# Zn2GeSnO6 (R3): strain along [0001] under uniaxial stress required for a target volume per atom

The question is at which strain along [0001] under uniaxial stress the volume per atom of Zn2GeSnO6 (R3) reaches 10.36 Å³, within 0.01 Å³. Calculations with PBEsol in VASP answer it. Runs could be performed at -1.5, 0, +1.5 and +3 % and at no other settings.

The initial run at 0 % yields 10.44 Å³. The value so far is too high. Since stretching a crystal usually gives it more volume, the next setting is -1.5 %, which gives 10.36 Å³. This falls within the tolerance, which concludes the search.